Screening crystals of space group R3m that contain selenium by density

The aim is to find, among 13 crystals of space group R3m that contain selenium, one with a density of 4.62 g/cm³ ± 0.20 g/cm³. Candidates are calculated one by one with PET-OMat-S in UPET 0.3.1. We already have the mean atomic mass for every candidate, as follows.

```
candidate     mean atomic mass (u)
Co3Sn2SeS                    75.04
MgZn3CdSe5                   72.77
NaBiSeS                      85.75
Cd4Te3Se                    113.93
NaAg3Sb4Se7S                 88.66
Hg2Pb3Se2S3                 127.69
Al4CoAs4Se                   54.55
Rb4MoSe3S                    78.53
AlCdSbSe                     85.03
GaAuSeS                      94.43
Zn3PbTe2Se2                 102.06
MgZnTeSe                     74.06
Hg5TeSeS3                   130.57
```

Among crystals of space group R3m that contain selenium, earlier results link a higher mean atomic mass to a higher density in most cases. We use this to choose. We start with Hg2Pb3Se2S3, which gives 8.17 g/cm³. The result exceeds the target. We move to Rb4MoSe3S, with a lower mean atomic mass of 78.53 u, and get 3.48 g/cm³. From a straight line through the last two points, the target lies near a mean atomic mass of 90.48 u. We take NaAg3Sb4Se7S, at 88.66 u, and get 6.04 g/cm³. A linear estimate from the last two results gives a mean atomic mass of about 83.04 u. The closest remaining candidate is AlCdSbSe (85.03 u), which gives 4.72 g/cm³. This crystal matches the target. No further candidates are needed.